To find which of 15 crystals that contain aluminium has a formation energy of −0.44 eV/atom within 0.10 eV/atom, I calculated the candidates one by one with PBE in CP2K 2026.2. For reference, the candidates and their volume per atom, known from earlier calculations, are:

| candidate | structure | volume per atom (Å³) |
|---|---|---|
| Al2GaIn3N6 | P31m | 13.60 |
| LuScAlBiO6 | R3 | 12.56 |
| TiAl2Pd3 | P-3m1 | 15.09 |
| HfAlCu2 | P4mm | 15.24 |
| AlW3 | R-3m | 15.82 |
| ScTiAl2O6 | P-3m1 | 10.36 |
| AlIn3Sb3P | Pmm2 | 32.42 |
| ScAlInN3 | Imm2 | 11.14 |
| AlAg2Ir2As | P4mm | 17.34 |
| AlGaIn2As3N | R3m | 23.28 |
| Al4SbAs3 | Cm | 25.24 |
| LuAl2GaO6 | R3 | 10.28 |
| Al2InSbAs2 | I-4m2 | 27.75 |
| LuScAl2O6 | P-3m1 | 11.09 |
| Al3Ga2InSb6 | P1 | 31.25 |

In earlier results for crystals that contain aluminium, the ones whose volume per atom is larger mostly have a formation energy that is higher. This trend, which I apply only within crystals that contain aluminium, guided the choice.

1. For the first candidate, Al2InSbAs2, the calculation gives −0.28 eV/atom.
2. Since the result exceeds the target, the next candidate has a smaller volume per atom. I took Al4SbAs3 (25.24 Å³) and obtained −0.41 eV/atom.

This crystal is therefore the one I was looking for.